The target is a lattice parameter c of 5.73 Å for TaVN2 (P-6), within 0.01 Å, and the setting to find is the share of V replaced by Nb. The runs used LDA in SIESTA 5.4.2. The available settings for runs are 0, 33.3, 66.7 and 100 %, and no others.

I started at 33.3 %, which gives 5.62 Å. Since the result is too low and a single run shows no direction, I ran 0 % next. It gives 5.59 Å. The last step increased the distance to the target. At 66.7 %, on the other side, the result is 5.71 Å. The last step went the right way but not far enough, so the next run is at 100 %, further on. It gives 5.74 Å. This meets the target of 5.73 Å within the tolerance, and the search stops after four runs. Interpolated between the runs, the value 5.73 Å falls at about 88.9 %.